Goal: a band gap of 5.590 eV for PbSeO3 (single layer), within 0.009 eV, by choice of biaxial strain in its plane. The runs are done with PBE0@PBE in GPAW 26.7.0. Structure relaxation was done separately, with PBEsol, before these runs. Only the settings -1.5, 0, +1.5 and +3 % are available for runs.

The first run, at 0 %, gives 5.660 eV. This is too high, and one run does not show which way to go. A second run at +3 % gives 5.528 eV. From the last two runs, a linear estimate gives roughly +1.6 %. The nearest setting is +1.5 %, with a result of 5.596 eV. This meets the target of 5.590 eV within the tolerance, and the search stops.